At which biaxial strain in the (0001) plane does the minimum optical phonon frequency of Sb (R-3m) reach 92 cm⁻¹, within 1 cm⁻¹? To answer this, we ran PBEsol calculations in VASP. Keep in mind that results exist only at -1, 0, +1 and +2 %.

We start at 0 %, which gives 89 cm⁻¹. That is too low, and one run doesn't show which way to go, so a second run follows at +1 %. It gives 80 cm⁻¹. The direction was wrong. Going the other way, the next run at -1 % gives 96 cm⁻¹. Between the neighbouring settings -1 % and 0 % the result passes the target of 92 cm⁻¹, but both miss it by more than the tolerance. So no setting fits. The closest one is 0 %, with 89 cm⁻¹, and a straight line between the two results crosses the target at about -0.4 %.